# Fe4TeSe3 (Pmm2): biaxial strain in the (001) plane required for a given density of states at the Fermi level

Objective: a density of states at the Fermi level of 0.951 states/eV per atom ± 0.006 states/eV per atom for Fe4TeSe3 (Pmm2), reached by adjusting the biaxial strain in the (001) plane. Method: PBEsol, run in VASP. Runs can only be made at the following settings: -1, 0, +1 and +2 %.

At 0 %, the first calculation yields 0.999 states/eV per atom. This is too high, and the direction is not yet known. A second run at +2 % gives 1.063 states/eV per atom.

The last two runs, joined by a straight line, point to roughly -1.5 %. Run at -1 %: 0.950 states/eV per atom. The search ends here, since the result is close enough to the target. Total: three runs.